Our task is to find, among 11 crystals that contain scandium, a crystal whose maximum zone-centre phonon frequency without LO shift equals 175.6 cm⁻¹ within 20.0 cm⁻¹. Calculations with MACE-MPA-0 in MACE are carried out for one candidate at a time.

We have at our disposal the mean atomic mass of each candidate, listed in the table below.

| candidate | mean atomic mass (u) |
|---|---|
| YScGaN3 (P3m1) | 41 |
| YSc3AlN5 (R3m) | 32 |
| Sc2ZrS2N2 (P-6m2) | 39 |
| Sc2Ti2O7 (Fd-3m) | 27 |
| ScInN2 (P4/nmm) | 47 |
| ScCoBC (P4mm) | 32 |
| ScHfCu2 (P4/mmm) | 88 |
| Sc2GaAuGe2 (Pmm2) | 84 |
| Sc2SnPbO6 (Pmn2_1) | 51 |
| ScCuSO (Pmm2) | 39 |
| ScBiSeO2 (I4mm) | 73 |

Among crystals that contain scandium, a higher mean atomic mass has mostly gone together with a lower maximum zone-centre phonon frequency without LO shift in earlier results. We use this tendency to choose among the candidates.

Starting with Sc2SnPbO6, we obtain 606.3 cm⁻¹. As the result is too high, we proceed to ScHfCu2, whose mean atomic mass of 88 u is higher. The calculation gives 162.7 cm⁻¹. The value is within the tolerance of the target, and this crystal is the one sought.